### Volume per atom of Ti2Al3Cu (Cm) as a function of biaxial strain in the (010) plane

Search over biaxial strain in the (010) plane for Ti2Al3Cu (Cm). Goal: volume per atom = 15.308 Å³ within 0.020 Å³. Runs: r2SCAN, VASP. Runs are available only at -1.5, -0.75, 0, +0.75 and +1.5 %.

Run 1, at +0.75 %: 15.200 Å³.

The result is too low, and stretching a crystal usually gives it more volume. That points to +1.5 %, which was run next and gives 15.301 Å³.

The result is close enough to 15.308 Å³. Search ends.